Tuning the band gap of Li3Sb (Fm-3m) by varying the share of Sb replaced by Bi

For Li3Sb (Fm-3m), the share of Sb replaced by Bi was varied to bring the band gap to 0.23 eV, within 0.02 eV. Each run was a PBE calculation in CP2K 2026.2. The only settings at which runs could be carried out were 0, 33.3, 66.7 and 100 %.

At 33.3 %, the first calculation gave 0.45 eV. The value was above the target. Since one run could not show the direction, a second run was made at 0 %, which gave 0.59 eV. From a straight line through the two most recent runs, the target lay at about 86 %. The next run was made at 100 %, the nearest available setting, and gave 0.23 eV. Since this lay within the tolerance, no further runs were needed, and three runs had been made in total.